Which of 9 films with (110) faces that contain silicon has a work function of 4.49 eV, within 0.02 eV? The work function is calculated with r2SCAN in VASP, one candidate at a time.

For each candidate, the mean nearest-neighbour distance is known from earlier calculations:

```
candidate       crystal structure    film  mean nearest-neighbour distance (Å)
Hf2Ni3Si4(110)               Cmce   7.2 Å                                 2.36
CoNiSiGe(110)                Pmm2   8.9 Å                                 2.32
NiSi(110)                  P4/mmm   9.2 Å                                 2.41
WSi2(110)                  I4/mmm   6.8 Å                                 2.53
BSi2As(110)                 I-42d   7.2 Å                                 2.04
RuMoSi(110)          half-Heusler   4.1 Å                                 2.37
Si2GeC(110)                 I-42d   5.3 Å                                 1.97
ZrHfSi2(110)               P4/mmm  10.6 Å                                 2.65
NiPtSi2(110)                 P4mm   4.6 Å                                 2.33
```

The search draws on a trend seen earlier for films with (110) faces that contain silicon: a larger mean nearest-neighbour distance mostly comes with a smaller work function.

We start with BSi2As(110): 4.68 eV.

The result exceeds the target. Moving to a larger mean nearest-neighbour distance, we take CoNiSiGe(110) (2.32 Å), which gives 4.84 eV.

The result for CoNiSiGe(110) moved away from the target, against the rule of thumb, so the mean nearest-neighbour distance is not all that counts. The search continues. Since the value is above the target, the next candidate has a larger mean nearest-neighbour distance: ZrHfSi2(110) at 2.65 Å, giving 4.49 eV.

With this result the crystal in question is found, after three runs.